The aim is to find, among 17 crystals that contain indium, a crystal with a formation energy of −0.675 eV/atom, to within 0.060 eV/atom. Each candidate is calculated in turn with PBE in VASP 6.6.1.

The mean atomic mass is already known for each candidate, as listed below.

| candidate | mean atomic mass (u) |
|---|---|
| AlIn3P4 (Pmm2) | 61.92 |
| YAl2Ga4InN8 (Cm) | 40.54 |
| In2Ni3S2 (R-3m) | 67.12 |
| GaInTeSe (P4/mmm) | 97.78 |
| TaInN2F2 (P-4m2) | 60.30 |
| InCuSe2 (I-42d) | 84.08 |
| Ga4InN5 (R3m) | 46.37 |
| Y2ScInN4 (R-3m) | 49.20 |
| In3Pt3Sn2 (Pmm2) | 145.89 |
| Al3GaIn2N6 (P31c) | 38.70 |
| AlGaInBSb4 (Cm) | 88.67 |
| Zr4Zn2In2NiPd (Amm2) | 89.04 |
| Ga2In3As3N2 (Cm) | 73.67 |
| In2Cu (CdI2 type) | 97.73 |
| Cr10In2Ge3Sn (Fmm2) | 67.89 |
| TaIn6Fe6 (P6/mmm) | 92.69 |
| CaIn10Cd (P6/mmm) | 108.39 |

Earlier results for crystals that contain indium show that those with a higher mean atomic mass mostly have a higher formation energy. I use this to guide the choice.

1. The first candidate is CaIn10Cd, and its formation energy comes out as 0.028 eV/atom.
2. Too high. I pick In2Ni3S2, with a lower mean atomic mass of 67.12 u, and get −0.415 eV/atom.
3. A straight line through the last two results puts the target at a mean atomic mass of about 42.90 u. Of those left, YAl2Ga4InN8 comes nearest (40.54 u), and it gives −0.673 eV/atom.

This crystal meets the target, which ends the search after three runs.